At which biaxial strain in the (111) plane does AlN (rock salt) attain a mean nearest-neighbour distance of 2.037 Å, to within 0.003 Å? This was determined from MACE-MPA-0 calculations performed with MACE 0.3.16. Calculations are available only at the following settings: -2, -1, 0, +1 and +2 %.

The first run, at 0 %, gives 2.023 Å. It is known that stretching a crystal usually moves its atoms apart. As the value so far was too low, the search moved to +1 %, where the result was 2.036 Å. This agrees with the target of 2.037 Å within the tolerance, and the search ends after two runs.